We look for the pressure that brings the lattice parameter a of Al3Ga3WO12 (R3) to 8.801 Å, within 0.006 Å, using PBE calculations in CP2K. Runs are possible only at the following settings: 0, 3, 6 and 9 GPa.

The search starts at 0 GPa, which gives 8.850 Å.

The result so far is too high. As pressure usually shortens the lattice parameters, the search moves to 3 GPa, which yields 8.805 Å.

This lies within the tolerance of the target, so no further run is needed. Total: two runs.